Target: density of BiTeS (C2/m) equal to 7.153 g/cm³ within 0.030 g/cm³, varying biaxial strain in the (001) plane. Method PBEsol, code VASP 6.6.1. There are no runs outside -2, -1, 0, +1 and +2 %, so intermediate settings cannot be checked.

I began at −1 % and got 7.011 g/cm³.

The last value is too low, and stretching a crystal usually lowers its density. The next setting is therefore −2 %, with a result of 7.139 g/cm³.

That is within the tolerance of the target, so the search stops here after two runs.